For 10 crystals that contain lead, the question is which one has a maximum zone-centre phonon frequency without LO shift of 535.16 cm⁻¹ within 20.00 cm⁻¹. Runs use MACE-MPA-0 with MACE, one crystal at a time. Known volume per atom of the candidates, from earlier calculations:

| candidate | volume per atom (Å³) |
|---|---|
| Sn4PbSe5 (I4/mmm) | 28.17 |
| NiPbC (half-Heusler) | 15.76 |
| Zr2Pb3O7 (I4/mmm) | 15.65 |
| KPbAs (P6_3/mmc) | 35.84 |
| Sr2SnPbO6 (I4/m) | 14.54 |
| MgPt6PbO8 (Pm-3) | 12.38 |
| Rb6PbO5 (I4mm) | 22.46 |
| Cd2PbSeS2 (P3m1) | 30.13 |
| Zn5PbTe5Se (P3m1) | 31.25 |
| GeSn2Pb3 (Cm) | 36.71 |

In earlier results for crystals that contain lead, those whose volume per atom is larger mostly have a lower maximum zone-centre phonon frequency without LO shift. The selection follows this rule, restricted to crystals that contain lead.

The first candidate is Rb6PbO5, with a maximum zone-centre phonon frequency without LO shift of 494.13 cm⁻¹.

Below target, so a smaller volume per atom is needed. NiPbC, at 15.76 Å³, gives 191.99 cm⁻¹.

Contrary to the rule of thumb, NiPbC moves the result away from the target, which shows that the volume per atom is not the only factor. The search continues. The next candidate, MgPt6PbO8, has a smaller volume per atom of 12.38 Å³ and gives 525.51 cm⁻¹.

With this result the crystal meets the target of 535.16 cm⁻¹, after three runs in all.